For Al2AsP (P-4m2), the question was which share of Al replaced by Ga would bring the volume per atom to 21.127 Å³, within 0.008 Å³. Runs with LDA in CP2K were made to settle it. Only 0, 25, 50 and 75 % were open to calculation, so the answer had to be chosen from among these values.

A first run was made at 25 %. It gave 21.082 Å³. The value was too low. Since one run could not tell us the direction, we tried 0 % next and obtained 21.126 Å³. The value was within the tolerance of the target, which ended the search.